**A target maximum zone-centre phonon frequency without LO shift among crystals that contain antimony**

Which of 12 crystals that contain antimony has a maximum zone-centre phonon frequency without LO shift of 346.7 cm⁻¹, within 10.0 cm⁻¹, is determined by calculating the maximum zone-centre phonon frequency without LO shift for one candidate at a time with PET-MAD-S 1.6 in UPET 0.3.1.

The table below lists the known mean atomic mass of each candidate.

```
candidate	mean atomic mass (u)
Ga4CdSb4Se (R3m)	96
La2InAgSb4 (P-4m2)	123
Ga5Sb4As (I-4m2)	91
Ga3Sb2As (Imm2)	88
Al5SbAsP3 (R3m)	42
In3AuSb2Te2 (P-4m2)	130
Li2CuSb (Heusler)	50
La5Sb3 (P6_3/mcm)	132
KBeSb (P6_3/mmc)	57
AlGa2InSb4 (P3m1)	96
In5Sb3P2 (Imm2)	100
Al4Sb3As (P-4m2)	69
```

Earlier results for crystals that contain antimony show that those with a higher mean atomic mass mostly have a lower maximum zone-centre phonon frequency without LO shift. For crystals that contain antimony, this is used to guide the choice.

1. The search starts with Al5SbAsP3, which gives 458.4 cm⁻¹.
2. As the last value lies above the target, Al4Sb3As, with a higher mean atomic mass of 69 u, follows. It yields 349.3 cm⁻¹.

This is the crystal that was looked for. The search is concluded after two runs.